**A target change in volume per atom among cadmium-doped crystals**

Which of 9 cadmium-doped crystals has a change in volume per atom of 1.53 %, within 0.04 %? To find out, we calculate the change in volume per atom with PET-OMAD-S in UPET for one candidate after another.

For each candidate, the distance to the site's neighbours from earlier calculations is as follows.

```
candidate  crystal structure                      defect  mean distance to neighbours (Å)
LiPdPt6               P4/mmm  Cd-doped, cell of 32 atoms                             2.78
Zn2TeSe                  R3m  Cd-doped, cell of 28 atoms                             2.70
Cu2S3O12                 R-3  Cd-doped, cell of 34 atoms                             2.26
Al3Cu2Ir                Cmmm  Cd-doped, cell of 24 atoms                             2.81
Al5Ag                   C2/m  Cd-doped, cell of 36 atoms                             2.89
Al2Pt           antifluorite  Cd-doped, cell of 24 atoms                             2.66
Hf5Al2C3                R-3m  Cd-doped, cell of 30 atoms                             3.15
Ti6AuIr                 Pm-3  Cd-doped, cell of 32 atoms                             2.86
Mo                       bcc  Cd-doped, cell of 32 atoms                             2.78
```

Among cadmium-doped crystals, a larger distance to the site's neighbours has mostly gone with a smaller change in volume per atom in earlier results. We use this to pick the next candidate.

First we calculate Cd-doped Ti6AuIr, which gives 0.74 %. The value lies below the target. The next candidate, Cd-doped Al2Pt, has a smaller distance to the site's neighbours of 2.66 Å and yields 1.54 %. This is the crystal we were looking for, and the search ends here.